We want to find the pressure at which the Grüneisen parameter of AgBr (rock salt) reaches 1.748, within 0.020. To answer this, we run PBEsol calculations in Quantum ESPRESSO. Only the following settings can be computed: 2, 4, 6 and 8 GPa.

The first run, at 2 GPa, gives 2.243. Too high at the first, end-of-range setting. That leaves settings on one side only. The next, 4 GPa, gives 1.990. If we draw a straight line through the last two results, it meets the target near 5.9 GPa. We therefore run at 6 GPa, the closest available setting, and obtain 1.865. By a linear estimate through the last two runs, the target lies near 7.9 GPa. The run at 8 GPa, the nearest available setting, gives 1.761. This is within the tolerance, so the search ends here.

The following table gathers every run discussed so far, listed in the order in which they were performed.

```
pressure (GPa)  Grüneisen parameter at 300 K
2                                      2.243
4                                      1.990
6                                      1.865
8                                      1.761
```